For TiNbCu2 (Pmm2), the pressure is sought that gives a lattice parameter c of 4.616 Å to within 0.009 Å. Each setting is evaluated with PBE in VASP. Calculations are available only at 0, 2, 4 and 8 GPa, so the question can be answered only for these settings.

At 0 GPa, the initial calculation yields 4.685 Å.
It is known that pressure usually shortens the lattice parameters. With the current value too high, the search therefore continues at 4 GPa, where the result is 4.639 Å.
Further along in the same direction, at 8 GPa, the calculation gives 4.594 Å, as the previous step was too short.
The target 4.616 Å falls between the results for 4 GPa and 8 GPa, which are adjacent settings. Both miss the tolerance. Closest: 8 GPa, at 4.594 Å. A straight line between the two results crosses the target near 6.0 GPa.